Using VASP 6.6.1 and r2SCAN, a series of runs was performed on Ge7TeSe6 (C2/m) to locate the pressure at which its density equals 6.05 g/cm³ within 0.02 g/cm³. The setting may take the values 0, 1.5, 3 and 4.5 GPa and no others.

The value obtained at 4.5 GPa, the starting point, is 6.17 g/cm³. The result up to this point is too high. Given that pressure raises the density, the setting 1.5 GPa is taken next, and it gives 5.91 g/cm³. The last two runs, joined by a straight line, point to approximately 3.1 GPa. At 3 GPa, the closest available setting, the value is 6.04 g/cm³. The result is within the tolerance, so no further runs are needed. The search required three runs in total.